This entry records a search for the pressure at which ZnGeO3 (R-3) attains a density of 6.38 g/cm³ to within 0.01 g/cm³, using PET-OMAD-S in UPET 0.3.1. Calculations for this entry are available only at 0, 1.5, 3 and 4.5 GPa.

Starting at 3 GPa, the calculation gives 6.33 g/cm³. The value so far is too low, and since pressure raises the density, the next setting to try is 4.5 GPa, which gives 6.38 g/cm³. The result lies within the allowed deviation from the target, so the search ends after two runs.